Among 8 crystals with the rock-salt structure, which has a minimum direct gap of 9.802 eV, within 0.200 eV? We calculate the minimum direct gap for one candidate after another with TPSS in Quantum ESPRESSO 7.5. The geometries used here come from an earlier relaxation with r2SCAN. The table lists the known mean atomic mass of every candidate.

| candidate | mean atomic mass (u) |
|---|---|
| SrS | 59.84 |
| MgO | 20.15 |
| ZnO | 40.69 |
| SrO | 51.81 |
| BaO | 76.66 |
| LiCl | 21.20 |
| LiBr | 43.42 |
| LiF | 12.97 |

Among crystals with the rock-salt structure, a higher mean atomic mass mostly goes with a smaller minimum direct gap, according to earlier results. The search uses this rule.

The first run concerns MgO and gives 5.146 eV. This is too low, so a crystal with a lower mean atomic mass is tried next: LiF, whose mean atomic mass is 12.97 u. It gives 9.684 eV. Since this agrees with the target 9.802 eV, the crystal sought has been found.